To find the biaxial strain in the (110) plane that gives W (bcc) a product of resistivity and mean free path of 9.32 ×10⁻¹⁶ Ω m² (within 0.02 ×10⁻¹⁶ Ω m²), we ran a series of r2SCAN calculations in the unnamed plane-wave code. Keep in mind that the calculations are available at 0, +0.75, +1.5 and +2.25 % and at no other settings.

The first run, at 0 %, gives 8.90 ×10⁻¹⁶ Ω m². Starting from an extreme setting, the first result was too low. Settings on that side are exhausted by definition, so we move inward to +1.5 %. The result there is 9.20 ×10⁻¹⁶ Ω m². Drawing a straight line through the last two results, the target falls at about +2.10 %. The nearest setting we can use is +2.25 %. It gives 9.31 ×10⁻¹⁶ Ω m². That meets the target within the tolerance, which ends the search after three runs.